## Picking a crystal from crystals of space group P4mm by its Debye temperature

The question is which of 10 crystals of space group P4mm has a Debye temperature of 419.51 K, within 3.00 K. I calculated candidates one at a time using PET-OMat-S in UPET.

This table gives the mean atomic mass of each candidate, known before the search.

| candidate | mean atomic mass (u) |
|---|---|
| FeNiPtMo | 101.4 |
| CoRuSi2 | 54.0 |
| Ti2Al2Ni2CuRu | 54.0 |
| CdCoIrSi | 97.9 |
| FeCoNi2Si8 | 38.1 |
| Al3NiCuIr | 65.9 |
| ScMnCoMo | 63.7 |
| Fe5Ni2Pd2Pt | 80.5 |
| TiTaCo3Ru3 | 88.6 |
| TiCo3Rh3Mo | 78.7 |

Earlier results for crystals of space group P4mm show that those with a higher mean atomic mass mostly have a lower Debye temperature. I used this to guide the choice. I began with FeNiPtMo and got 396.56 K. Below the target, so I went to a lower mean atomic mass. TiTaCo3Ru3 (88.6 u) gives 407.73 K. By a straight line through the two latest results, the target lies near a mean atomic mass of 75.1 u. So next is TiCo3Rh3Mo, at 78.7 u: 499.01 K. From a linear estimate over the last two runs, the mean atomic mass should be about 87.3 u. The closest remaining candidate is Fe5Ni2Pd2Pt at 80.5 u, which gives 427.67 K. After four runs, the search ends without a match. Going by the results so far and the rule I used to pick candidates, the crystal I am after should have a mean atomic mass between 80.5 u and 88.6 u, but none of the untried candidates falls in that range. The closest I got was Fe5Ni2Pd2Pt, at 427.67 K.